**Which of the crystals that contain gold has the maximum zone-centre phonon frequency without LO shift we want**

Among 11 crystals that contain gold, we want the one that reaches a maximum zone-centre phonon frequency without LO shift of 197 cm⁻¹, within 5 cm⁻¹. We compute the maximum zone-centre phonon frequency without LO shift with PET-OMAD-S in UPET, one crystal after another. Here is the mean atomic mass for all the candidates, known before we begin:

```
candidate,structure,mean atomic mass (u)
Li4Au2GePb,R3m,87.69
In2Ag2Au,Aea2,128.47
ZnNiAu2,P4/mmm,129.50
In2Au,antifluorite,142.20
CaAuP,half-Heusler,89.34
Cu2AuCl3,P-3m1,71.74
InAu2Bi3,P4/mmm,189.28
Cs2InAuBr6,P4/mmm,105.70
AuSbTe2,R3m,143.48
In7Au4Sn,P-43m,142.53
AuPd3,Cu3Au type,129.06
```

Here the mean atomic mass helps us. For crystals that contain gold, earlier results show that a higher mean atomic mass mostly means a lower maximum zone-centre phonon frequency without LO shift, so we pick candidates accordingly.

We try AuSbTe2 first and find 137 cm⁻¹.

That lands too low. We choose Cs2InAuBr6, which has a lower mean atomic mass of 105.70 u, and get 196 cm⁻¹.

That is the one we want, so we stop the search after two runs.